At which pressure does the density of states near the Fermi level of ZrTi5 (P-6m2) reach 0.946 states/eV per atom, within 0.005 states/eV per atom? Calculations with PBEsol in GPAW answer this. Only the settings 0, 5, 10 and 20 GPa are available for runs.

We start at 0 GPa. The result is 1.013 states/eV per atom. The search started from an extreme setting. That run gave a value that was too high. All remaining settings therefore lie on one side. The next choice was 10 GPa, which gave 0.947 states/eV per atom. The value falls within the tolerance. The search took two runs in all.